The strain along [001] under uniaxial stress is varied until the calculated minimum direct gap of Sr2NbAlO6 (P4/mmm) comes within 0.008 eV of 1.392 eV. All runs use r2SCAN in VASP 6.6.1. No settings other than -2, -1, 0, +1 and +2 % are accessible to calculation.

The first run, at 0 %, gives 1.435 eV. This value is too high, and a single run does not show which way to go. A second run is therefore made at +1 %, giving 1.477 eV. A straight line through the last two runs reaches the target at about -1.0 %. The nearest available setting, -1 %, gives 1.396 eV. As this is within the tolerance of the target value, no further runs were made. The search required three runs.